**Which pressure gives Si5Ge3Sn4 (Cm) the wanted volume per atom**

At what pressure does the volume per atom of Si5Ge3Sn4 (Cm) come to 25.58 Å³ within 0.10 Å³? I determined this with PET-MAD-S 1.6 calculations in UPET. The available runs cover 0, 2, 4, 6 and 8 GPa and nothing in between.

My first calculation is at 0 GPa. It gives 26.83 Å³. At this point the value was too high, and it is known that pressure lowers the volume per atom. Following that, I tried 2 GPa, which gave 25.99 Å³.

That moved toward the target without reaching it. Next is 4 GPa, further on, which gives 25.28 Å³. No available setting hits the target of 25.58 Å³ within the tolerance. It lies between the results of 2 GPa and 4 GPa, which are next to each other. Of these two, 4 GPa comes closest, giving 25.28 Å³. By a straight line between them, the target would be reached at about 3.2 GPa.